**Tuning the lattice parameter b of In2B3N5 (Fmm2) by pressure**

At what pressure does the lattice parameter b of In2B3N5 (Fmm2) reach 14.2481 Å, within 0.0007 Å? To be settled by rev-vdW-DF2 calculations in VASP 6.6.1. Calculations are limited to the settings 0, 0.5, 1 and 1.5 GPa.

The first calculation, at 0 GPa, comes out at 14.2503 Å. As the value is too high and pressure usually shortens the lattice parameters, the search moves to 1 GPa. This gives 14.2433 Å.

Drawing a straight line through the last two points puts the target near 0.31 GPa. The closest setting on offer is 0.5 GPa. Result: 14.2469 Å. Result: no setting found. 0 GPa and 0.5 GPa bracket the target of 14.2481 Å but both miss it by more than the tolerance, and no setting lies between them. Best is 0.5 GPa (14.2469 Å). Linear estimate for the target: about 0.32 GPa.

All runs described above are listed below in the order in which they were made.

| pressure (GPa) | b (Å) |
|---|---|
| 0 | 14.2503 |
| 1 | 14.2433 |
| 0.5 | 14.2469 |